This part of the data set looks for a crystal among 12 crystals that contain magnesium whose density is 4.4 g/cm³, to within 0.1 g/cm³. Candidates are calculated one after the other with r2SCAN in VASP.

Before any calculation of the target property, the mean atomic mass of every candidate was already available, as listed below.

| candidate | structure | mean atomic mass (u) |
|---|---|---|
| Y2MgTe4 | P-6m2 | 101.79 |
| MgCd3Co2O6 | P31m | 47.95 |
| MgMnO2 | C2/m | 27.81 |
| MgF2 | fluorite | 20.77 |
| MgTe | rock salt | 75.95 |
| MgSnAs2 | P3m1 | 73.21 |
| Mg3Ag2P2Te | P4/mmm | 59.78 |
| MgCd3Se4 | Amm2 | 84.68 |
| Mg2FeCl6 | Fm-3m | 35.24 |
| Mg5ZnAl4N8 | P1 | 22.60 |
| MgAuSn | half-Heusler | 113.33 |
| Sr2MgPb2O7 | P-42_1m | 60.49 |

In earlier results for crystals that contain magnesium, a higher density mostly appears together with a higher mean atomic mass, and the search used this relation to decide which candidates to calculate.

A first calculation, for MgTe, returns 4.8 g/cm³. Since the value lies above the target, the search moves to a lower mean atomic mass and takes MgSnAs2 (73.21 u), which yields 4.4 g/cm³. With this the search ended, since this crystal meets the target of 4.4 g/cm³, after two runs in total.